Tuning the band gap of SiO2 (P4_12_12) by varying the thickness of a film with (001) faces

Using HSE06@PBE in GPAW 26.7.0, we searched for the thickness of a film with (001) faces at which SiO2 (P4_12_12) has a band gap of 5.65 eV, within 0.02 eV. Structural relaxation had been done with LDA before these calculations. Only 5.2, 6.9, 8.6 and 10.3 Å are available as settings for the runs.

Starting at 10.3 Å, we obtain 5.71 eV.

The first run, at one end of the range of settings, gave a value above the target. All remaining settings lay on one side of it. We therefore ran 6.9 Å next, which gave 5.55 eV.

The target lies between the results at 6.9 Å and 10.3 Å. The next run is at 8.6 Å, between the two. It gives 5.64 eV.

This lies within the tolerance, which ends the search after three runs.

All runs described above are collected in the following table, in order.

```
thickness (Å)  band gap (eV)
10.3                    5.71
6.9                     5.55
8.6                     5.64
```